# Finding a target ionisation energy among films with (110) faces

Target ionisation energy: 5.4 eV, within 0.1 eV. Candidates: 10 films with (110) faces. Calculated one by one, PBE, SIESTA 5.4.2. Before these runs, all structures were relaxed with r2SCAN. Known from earlier runs: the band gap of each candidate. See the table.

```
candidate,crystal structure,film,band gap (eV)
Sc4InN5(110),I4/mmm,9.1 Å,0.86
MgO(110),zinc blende,16.3 Å,2.99
Cs2PtBr6(110),Fm-3m,7.8 Å,1.52
YN(110),rock salt,10.3 Å,0.54
AlAs(110),zinc blende,10.0 Å,0.87
Al2AsP(110),Pmn2_1,10.2 Å,1.73
ZrCoSb(110),half-Heusler,4.3 Å,0.17
GaSb(110),zinc blende,4.4 Å,1.05
Ba2YNbO6(110),Fm-3m,6.0 Å,2.64
GeO2(110),rutile,9.4 Å,1.40
```

We pick using a trend seen before in films with (110) faces. Those with a larger band gap mostly have a higher ionisation energy. The trend is not assumed beyond films with (110) faces.

Sc4InN5(110) first. Result: 3.6 eV. Under target, so larger band gap next. Candidate Al2AsP(110), band gap 1.73 eV. Result: 5.3 eV. This is the one. We stop here.